## Finding the pressure that gives Sn3Te2Se (I4/mmm) a wanted density

For Sn3Te2Se (I4/mmm), we search for the pressure that yields a density of 6.606 g/cm³, allowing a deviation of 0.020 g/cm³. Each trial is a calculation with r2SCAN in VASP 6.6.1. In answering it, we can draw only on calculations at 0, 1, 2, 3 and 4 GPa, the settings at which runs are possible.

Starting at 0 GPa, we obtain 6.229 g/cm³.

The result up to this point is too low. It is known that pressure raises the density, so the setting has to be shifted accordingly, and with 1 GPa the calculation gives 6.359 g/cm³.

If the last two results are joined by a straight line, the target falls at about 2.9 GPa. The closest setting on offer is 3 GPa, which gives 6.593 g/cm³.

This lies within the tolerance of the target, so the search ends here.